The shear modulus of In4Sb3As (P-43m) depends on the share of Sb replaced by P. The setting at which it reaches 29.7 GPa, within 0.6 GPa, is located here by calculations with PET-OMat-S in UPET. Only the settings 0, 33.3, 66.7 and 100 % are accessible to calculation.

A first calculation at 0 % yields 18.6 GPa. The search began at a setting at the edge of the range, where the value proved too low. This leaves settings on a single side, of which 66.7 % comes next. Its result is 26.1 GPa. A linear estimate from the last two results places the target near 99 %. The run is therefore made at 100 %, the closest setting available, and yields 29.9 GPa. The deviation from the target is within the tolerance, and the search ends here.

A complete list of the runs, arranged in the order in which they were made, is given below.

```
share replaced (%)  shear modulus (GPa)
0                                  18.6
66.7                               26.1
100                                29.9
```